Picking a crystal by electron affinity among films that contain sulfur

Here's a search through 12 films that contain sulfur for an electron affinity of 1.88 eV (tolerance 0.10 eV). Each electron affinity is a WC calculation in GPAW 26.7.0, done one candidate at a time. The structures themselves come from an earlier relaxation with PBEsol, not with the method used here.

The table below lists the band gap of each candidate, as known from earlier calculations.

| candidate | crystal structure | film | band gap (eV) |
|---|---|---|---|
| B2CS(11-20) | R3m | 8.7 Å | 0.554 |
| Ca2SF2(11-20) | – | 10 Å, Ca at the surface | 3.181 |
| MgS(001) | rock salt | 7.8 Å | 2.808 |
| Ca6Pb4S5F10(11-20) | – | 10 Å, Pb at the surface | 2.250 |
| Mg3Te2S(11-20) | P-3m1 | 8.0 Å | 1.119 |
| CdZnS2(11-20) | – | 8 Å, S at the surface | 2.133 |
| InTlS2(11-20) | R-3m | 3.8 Å | 1.620 |
| Cd3Se2S(010) | Imm2 | 19.1 Å | 0.994 |
| Na3PS4(001) | – | 14 Å, S at the surface | 2.372 |
| Li2S(110) | antifluorite | 12.0 Å | 3.474 |
| Y6Sc3Al3S4O14(11-20) | – | 8 Å, S at the surface | 3.082 |
| Hg2SeS(110) | – | 9 Å, S at the surface | 0.579 |

What helps here is that, in earlier results for films that contain sulfur, a larger band gap has mostly come with a smaller electron affinity. So the band gap can guide which one to check.

Starting with CdZnS2(11-20), the calculated electron affinity is 4.00 eV. That's too high, so next is a crystal with a larger band gap: Li2S(110), at 3.474 eV. It gives 1.88 eV. This crystal fits 1.88 eV, which means the search is over after two runs.